Determination of the pressure that gives Mn (bcc) a prescribed Fermi velocity

The aim is to establish the pressure for which the Fermi velocity of Mn (bcc) lies within 0.01 ×10⁵ m/s of 3.03 ×10⁵ m/s. To this end, runs at several settings were made with PBEsol in VASP 6.6.1. Calculations can be performed only at the following settings: 0, 3, 6 and 9 GPa.

The search begins at 0 GPa, where the value obtained is 2.85 ×10⁵ m/s. The first run used a setting at one end of the available range, and its result was too low. Only settings on one side therefore remain, and the next run uses 6 GPa, which gives 3.03 ×10⁵ m/s. The deviation from the target is within the tolerance, and the search ends here.